Calculations with PBEsol in SIESTA 5.4.2 were used to establish the biaxial strain in the (110) plane at which Zr4HfN5 (I4/mmm) attained a volume per atom of 12.216 Å³, with a tolerance of 0.020 Å³. The grid of settings comprised 0, +0.75, +1.5 and +2.25 % only.

Starting at 0 %, we obtained 11.788 Å³. The result was too low. It is known that stretching a crystal usually gives it more volume. The search therefore moved to +0.75 %, and this run gave 11.930 Å³. A linear estimate from the last two runs placed the target near +2.26 %, so the next run was made at +2.25 %, the closest available setting. It gave 12.224 Å³. This met the target: at +2.25 %, the value was 12.224 Å³, after three runs in total.